For SiGeO4 (Cc), I searched for the biaxial strain in the (100) plane that sets its volume per atom to 15.153 Å³, within 0.040 Å³, using r2SCAN in VASP. The settings available to me were limited to -1, 0, +1 and +2 %.

The first calculation, at +1 %, comes out at 14.896 Å³. So far the value was too low. It is well established that stretching a crystal usually gives it more volume, so the next setting to try was +2 %, and it gave 15.163 Å³. Since this is within the tolerance, there was no need for another run.